**Selection of a crystal with a specified maximum zone-centre phonon frequency without LO shift from crystals of space group P-4m2 that contain antimony**

The question addressed was which of 10 crystals of space group P-4m2 that contain antimony attains a maximum zone-centre phonon frequency without LO shift of 310.7 cm⁻¹, within 8.0 cm⁻¹. The maximum zone-centre phonon frequency without LO shift was calculated successively for single candidates, using PBEsol with GPAW.

The bulk modulus of each candidate is known from earlier calculations and is listed below.

| candidate | bulk modulus (GPa) |
|---|---|
| Al2GaIn3Sb6 | 49 |
| In3AgSb2Te2 | 44 |
| Al2SbP | 68 |
| GaTlSb2 | 44 |
| B2SbAs | 121 |
| In3AuSb2Te2 | 47 |
| Al2SbAs | 62 |
| AlTlSb2 | 45 |
| GaAlSb2 | 54 |
| In2SbP | 54 |

Since, for crystals of space group P-4m2 that contain antimony, a higher bulk modulus has mostly been accompanied by a higher maximum zone-centre phonon frequency without LO shift in earlier results, candidates are chosen with this in view. GaAlSb2 was calculated first, yielding a maximum zone-centre phonon frequency without LO shift of 325.3 cm⁻¹. The value exceeds the target. Accordingly, In3AuSb2Te2, whose bulk modulus is lower at 47 GPa, was calculated next and yielded 178.0 cm⁻¹. The value falls short of the target. Accordingly, Al2GaIn3Sb6, whose bulk modulus is higher at 49 GPa, was calculated next and yielded 315.6 cm⁻¹. This crystal meets the tolerance and is recorded as the result of the search, which required three runs.